Which of 8 crystals that contain hydrogen has a net spin moment per atom of 0.61 μB, within 0.02 μB? We calculate the net spin moment per atom one candidate at a time with PBEsol in Quantum ESPRESSO. From earlier calculations, the candidates have the following densities of states near the Fermi level:

| candidate | structure | DOS within 0.2 eV of the Fermi level (states/eV per atom) |
|---|---|---|
| CoH | rock salt | 0.60 |
| VAlHN2 | P-6m2 | 0.25 |
| TiCdH3F3 | Pmmm | 0.13 |
| FeHO2 | Pmn2_1 | 0.47 |
| FeCuH4 | Cmmm | 0.43 |
| VPbH8 | Amm2 | 0.32 |
| ZrVH3 | Cmcm | 0.57 |
| AlFe3H | Pm-3m | 0.72 |

The choice is guided by earlier results for crystals that contain hydrogen: those with a higher density of states near the Fermi level mostly have a larger net spin moment per atom.

For FeCuH4, the first candidate, the net spin moment per atom is 0.30 μB. The value is too low. CoH, with a higher density of states near the Fermi level (0.60 states/eV per atom), gives 0.60 μB. This crystal is the one sought, and the search ends.